Target for this series: a work function of 3.912 eV for TiPt (Pmma), within 0.006 eV, by adjusting the thickness of a film with (001) faces. Calculations are done with PBEsol in VASP. Only the settings 4.8, 9.6, 14.5 and 19.3 Å were available for the calculations.

At 14.5 Å, the result was 3.927 eV. As the value is too high and the direction is not yet known, a second point was calculated at 9.6 Å. The result was 3.934 eV. The result moved away from the target, so the setting was changed in the opposite direction, to 19.3 Å. It gave 3.913 eV. The target is thus met within the tolerance, and the search concludes.